Aim of these runs: find the biaxial strain in the (100) plane at which the mean nearest-neighbour distance of CoAgSi2 (Pmc2_1) comes to 2.3216 Å within 0.0010 Å. Method: PBEsol, program: VASP. Runs are possible at -3, -2, -1 and 0 % only, so I have to work with those points.

Starting point: -2 %, giving 2.3083 Å. The last result is too low, and stretching a crystal usually moves its atoms apart. I therefore chose 0 % as the next setting. Result: 2.3223 Å. This is close enough to 2.3216 Å, and the search ends. For exactly 2.3216 Å, interpolation between the runs gives a setting of about -0.10 %.